## The share of Ga replaced by La at which GaAgO2 (R-3m) reaches a given density

This part of the data set asks at which share of Ga replaced by La the density of GaAgO2 (R-3m) reaches 6.5 g/cm³, within 0.1 g/cm³. The answer comes from calculations with PBEsol in the unnamed code. Calculations exist at 0, 33.3, 66.7 and 100 %. Settings in between were not run.

The first setting tried is 33.3 %, and the result is 7.0 g/cm³.

Too high so far. A second point is needed to find the direction, and the run at 66.7 % gives 6.5 g/cm³. The result is within the tolerance, so the search stops here.